In this example we ask which of 14 crystals that contain antimony has a band gap of 3.294 eV, within 0.100 eV. The band gap is calculated for one candidate at a time, using PBE in GPAW 26.7.0.

The following table lists the known mean atomic mass of each crystal.

| candidate | mean atomic mass (u) |
|---|---|
| SbPO5 (C2/c) | 33 |
| NaSbF4 (R-3m) | 37 |
| BiSbSe3 (Cc) | 114 |
| Ta3SbS10 (P4mm) | 70 |
| Al2Ga2InSb5 (Imm2) | 92 |
| Sb2Te2Se (Cm) | 116 |
| Li3LaSbP (P3m1) | 52 |
| TaCoSb (half-Heusler) | 121 |
| Mg4AuBi2Sb3 (Pm) | 108 |
| Na2Sb2SeO3 (Imm2) | 52 |
| BiSbO4 (P-4m2) | 66 |
| GeSnBiSb3Te8 (Pm) | 128 |
| Li4Cu2GeSb (P-4m2) | 44 |
| Zn2CdSbP (P4mm) | 79 |

To choose among the candidates, we can draw on earlier results for crystals that contain antimony. In these, crystals with a higher mean atomic mass mostly have a smaller band gap.

Our starting candidate is Zn2CdSbP, whose band gap is found to be 0.000 eV. This is too low, so we next choose a crystal with a lower mean atomic mass: NaSbF4, whose mean atomic mass is 37 u. It gives 3.628 eV. If we draw a straight line through the last two results, we expect the target near a mean atomic mass of 41 u. The closest remaining crystal is Li4Cu2GeSb (44 u), which yields 0.000 eV. After three runs, the search can be brought to a close. The results so far, read together with the guiding rule, place the mean atomic mass of the wanted crystal between 37 u and 44 u. None of the candidates not yet tried lies in this interval. The nearest value obtained was that of NaSbF4, at 3.628 eV.